The aim is to find, among 15 crystals of space group R-3m, one with a density of 6.365 g/cm³, within 0.300 g/cm³. Candidates are calculated one by one with PET-OMat-S in UPET.

Known mean atomic masses of the candidates:

| candidate | mean atomic mass (u) |
|---|---|
| B4C | 11.1 |
| CoIr | 125.6 |
| ZrWC2 | 74.8 |
| AlRu | 64.0 |
| Ti2Ni3S2 | 48.0 |
| CdGeN2 | 53.3 |
| CaMg | 32.2 |
| CaCu4As2 | 63.4 |
| Fe2TeSe | 79.6 |
| Cs4CrPtF12 | 55.9 |
| Sn2TeS | 99.3 |
| NbMn | 73.9 |
| GaN | 41.9 |
| Mg6SbAs3 | 49.2 |
| Y2GaInN4 | 52.3 |

Among crystals of space group R-3m, earlier results link a higher mean atomic mass to a higher density in most cases. The search uses this.

The first run, on Mg6SbAs3, yields 3.237 g/cm³. Too low, so the search moves to a higher mean atomic mass and takes NbMn (73.9 u), which yields 8.206 g/cm³. Linear estimate: a mean atomic mass of about 64.7 u. Nearest remaining candidate: AlRu, at 64.0 u, giving 7.492 g/cm³. Too high, so the search moves to a lower mean atomic mass and takes Cs4CrPtF12 (55.9 u), which yields 4.286 g/cm³. By a linear estimate from the last two results, the target lies near a mean atomic mass of 61.2 u. The closest candidate left is CaCu4As2 (63.4 u), which yields 6.504 g/cm³. The search ends here. This crystal meets the target of 6.365 g/cm³.